The task was to find the strain along [11-20] under uniaxial stress that brought the uniaxial stress of HfTiCN (R-3m) to 5.0 GPa, within 0.9 GPa. Calculations were done with PBEsol in the unnamed plane-wave code. Only the settings -2, -1, +1 and +2 % were accessible to the calculations.

We started at +2 %, which gave 8.7 GPa. So far the value had been too high. As more stretching needs more tensile stress, the search continued at +1 %, where the result was 4.4 GPa.

This met the target of 5.0 GPa within the tolerance after two runs in total. By interpolation, the setting for exactly 5.0 GPa was about +1.14 %.